The question is which of 11 crystals that contain arsenic reaches a band gap of 6.08 eV, to within 0.06 eV. Each candidate is calculated separately with HSE06, using VASP. The crystal structures were relaxed beforehand with a different method, r2SCAN. The following table shows each candidate with its known mean atomic mass.

```
candidate    structure  mean atomic mass (u)
Na5Cd2As3       I4/mmm                 56.45
Ga2InBi2As       I-4m2                124.52
Lu4Sb2AsP         P2/m                131.16
Mg2GeSnAs4         I-4                 67.45
AlGaBiAs    I2_12_12_1                 95.15
Ga6SbAs2P3          Cm                 65.24
In2CdSnAs4       I-42m                 95.06
In2AgAsTe2       I-4m2                111.27
CsAsH2O4        P2_1/m                 34.23
MgPbAs2           P3m1                 95.34
CdGeAs2           Aem2                 83.72
```

Among crystals that contain arsenic, a higher mean atomic mass mostly goes with a smaller band gap, as earlier results show. We use this to choose among the candidates. Starting with Ga6SbAs2P3, we obtain 1.28 eV. The result is below the target. The next choice is a crystal with a lower mean atomic mass: CsAsH2O4, at 34.23 u. It gives 6.05 eV. The value is within the tolerance. This crystal is therefore the one sought, and the search ends after two runs.